The aim is to find which of 16 crystals that contain gallium has a band gap of 3.7 eV, within 0.1 eV. The band gap is calculated with revPBE in Quantum ESPRESSO 7.5, one candidate at a time. From earlier calculations, the candidates have the following mean nearest-neighbour distances.

```
candidate          mean nearest-neighbour distance (Å)
LaYGa2O6 (P4/mmm)                                 2.11
Ga3SbAsP (P3m1)                                   2.48
AlGaO3 (R32)                                      1.92
GaP (wurtzite)                                    2.40
ScAl2GaN4 (P-42m)                                 1.96
GaAlP2 (P3m1)                                     2.39
ScGaO3 (R3c)                                      1.98
YAl2GaN4 (P-42m)                                  1.99
Al2Ga (I4/mmm)                                    2.87
GaRu (CsCl type)                                  2.63
GaP (zinc blende)                                 2.40
NbGa2 (P6/mmm)                                    2.68
GaN (wurtzite)                                    1.98
AlGa2InP4 (P-42m)                                 2.42
Al2GaN3 (P3m1)                                    1.92
ScGa2InO6 (Cm)                                    1.96
```

In crystals that contain gallium, earlier results link a larger mean nearest-neighbour distance mostly to a smaller band gap. This trend guides which candidate comes next.

The first candidate is ScGa2InO6, with a band gap of 2.0 eV.

The value is below the target. A candidate with a smaller mean nearest-neighbour distance, AlGaO3 at 1.92 Å, gives 3.7 eV.

This crystal satisfies the target within tolerance and is the one sought.